**Tuning the minimum optical phonon frequency of Mg2ZnO3 (P-3m1) by biaxial strain in the (0001) plane**

The question was at which biaxial strain in the (0001) plane the minimum optical phonon frequency of Mg2ZnO3 (P-3m1) reached 131.3 cm⁻¹, within 0.8 cm⁻¹. I answered it with calculations using PBEsol in VASP 6.6.1. Runs were possible at 0, +1, +2 and +3 % and at no other settings.

I started at 0 %, which gave 142.7 cm⁻¹. The result from the first run, made at an end setting, was too high. Because no setting existed past that end, the search could only continue in one direction, and +1 % gave 138.1 cm⁻¹.

That moved in the right direction but fell short, so I went further, to +3 %, which gave 126.3 cm⁻¹. Drawing a straight line through the last two results put the target at roughly +2.2 %, so I ran the closest available setting, +2 %. It gave 131.0 cm⁻¹. With that run inside the tolerance, the search was complete after four runs.